Our goal was a band gap of 1.50 eV, within 0.01 eV, for CdCu2SnO4 (C2/m). The question was which biaxial strain in the (001) plane gave this, and we found out by calculation with HSEsol in VASP. We did not relax the structures in this step. They had already been relaxed with r2SCAN. We restricted ourselves to -1.5, -0.75, 0, +0.75 and +1.5 %, because no calculations could be carried out at any other setting.

As a starting point we chose 0 %. The result was 1.42 eV. The value was below the target, but a single run did not show the direction to move in. We tried -1.5 % next and got 1.50 eV. This was within the tolerance, so the search stopped here.